The aim is to find the pressure at which SrTiO3 (cubic perovskite) has a lattice parameter a of 3.826 Å, to within 0.005 Å. Calculations use LDA in Quantum ESPRESSO. Calculations can be done at 0, 5, 10 and 20 GPa only, which sets the resolution of the answer.

The search begins at 0 GPa, which gives 3.857 Å. So far the result is too high. It is known that pressure usually shortens the lattice parameters. This points to 10 GPa as the next setting, which yields 3.800 Å. A straight line through the last two runs reaches the target at about 5.4 GPa. The nearest available setting is 5 GPa, which gives 3.827 Å. The result is close enough to 3.826 Å, and no further runs are needed.